Which of 9 crystals of two elements has a density of 4.709 g/cm³, within a tolerance of 0.300 g/cm³? To answer this, the density is computed for each candidate in turn with PBE in VASP.

The candidates and their known values of the mean atomic mass are presented in the following table.

| candidate | structure | mean atomic mass (u) |
|---|---|---|
| PtSi4 | P4/nbm | 61 |
| VSi2 | I4/mmm | 36 |
| K3Ag | Cu3Au type | 56 |
| TaZn2 | cubic Laves | 104 |
| CuO | zinc blende | 40 |
| HfPd2 | I4/mmm | 130 |
| PbBi | R-3m | 208 |
| Ti5Co | R-3m | 50 |
| AuSn4 | Ccce | 134 |

In crystals of two elements, a higher mean atomic mass has usually been associated with a higher density. This observation, limited to crystals of two elements, guides the order in which candidates are examined. The first candidate is CuO, and its density comes out at 5.682 g/cm³. The value lies above the target. The next candidate is therefore VSi2, with a lower mean atomic mass of 36 u, and its calculation yields 4.619 g/cm³. With this value the search is complete, as this crystal meets the requirement.